For Zn3CdO4 (Pm), I searched for the biaxial strain in the (001) plane that sets its strain normal to the plane to -3.5 %, within 0.3 %, using PBE in the unnamed code. I could only run the calculations at -3, -1.5, +1.5 and +3 %, so the answer has to come from those settings.

At -3 %, the result is 3.4 %. So far the value was too high. It is well established that a crystal that is stretched in a plane usually gets thinner across it, so the next setting to try was +1.5 %, and it gave -1.6 %. Drawing a straight line through the last two results, I expect the target near +3.2 %. I ran the closest available setting, +3 %, and got -3.3 %. Since this is within the tolerance, there was no need for another run.